## Screening of crystals of space group P-6 that contain phosphorus for a target maximum atomic spin moment

To identify which of 8 crystals of space group P-6 that contain phosphorus reaches a maximum atomic spin moment of 3.335 μB within 0.100 μB, the maximum atomic spin moment is calculated candidate by candidate with PBEsol as implemented in VASP. Earlier calculations provide the volume per atom for each candidate, as summarized below.

```
candidate   volume per atom (Å³)
Mn3Ru3AsP2                 13.27
Mn3Pd3AsP2                 13.94
Mn3Ni3AsP2                 11.40
Mn3Co3AsP2                 11.31
Hf2Co12P7                  11.12
Mn3Fe3SbP2                 12.25
Ti2Co12P7                  10.88
Ta2Co12P7                  10.92
```

Earlier results indicate that, within crystals of space group P-6 that contain phosphorus, the maximum atomic spin moment mostly rises with the volume per atom: those with a larger volume per atom have a larger maximum atomic spin moment. The search was directed on this basis.

The first candidate is Mn3Fe3SbP2, for which a maximum atomic spin moment of 2.745 μB is obtained. To raise the result, a crystal with a larger volume per atom is selected: Mn3Ru3AsP2 (13.27 Å³). Its calculation yields 3.377 μB. This crystal meets the target within the tolerance and is thus the one being looked for.